What we want is the biaxial strain in the (0001) plane at which NaN3 (R-3m) has a minimum direct gap of 4.299 eV, give or take 0.006 eV. To find it, we run LDA calculations in GPAW 26.7.0. These calculations start from structures relaxed earlier with another method, namely r2SCAN. Before guessing, remember that the setting can only be -1.6, -0.8, 0, +0.8 and +1.6 %, because those are the runs we are able to do.

At 0 %, the first calculation comes out at 4.318 eV.

Too high, then. With a single point there's no telling which direction helps, so we try -0.8 % and get 4.288 eV. No available setting works. The target of 4.299 eV lies between the results for -0.8 % and 0 %, two neighbouring settings, yet both miss the tolerance. Of the two, -0.8 % is closest with 4.288 eV. Drawing a line between them, we would hit the target near -0.51 %.